## Reaching a target mean nearest-neighbour distance in PbTiO3 (cubic perovskite) by adjusting the pressure

We seek the pressure at which PbTiO3 (cubic perovskite) has a mean nearest-neighbour distance of 2.0768 Å, to within 0.0020 Å. The answer comes from PBEsol calculations run in SIESTA 5.4.2. No settings other than 0, 4, 8, 12 and 16 GPa can be run.

Starting at 0 GPa, the calculation returns 2.1277 Å. Because pressure usually brings the atoms closer together, the search can respond to a value that is too high in a definite way. It continues with 8 GPa. That run gives 2.1006 Å.

A linear estimate based on the two most recent runs gives about 15.0 GPa. The nearest setting available is 16 GPa, and the result there is 2.0777 Å. The target of 2.0768 Å is thus met within the tolerance. The search ends after three runs.

The following table summarizes every run in chronological order.

| pressure (GPa) | mean nearest-neighbour distance (Å) |
|---|---|
| 0 | 2.1277 |
| 8 | 2.1006 |
| 16 | 2.0777 |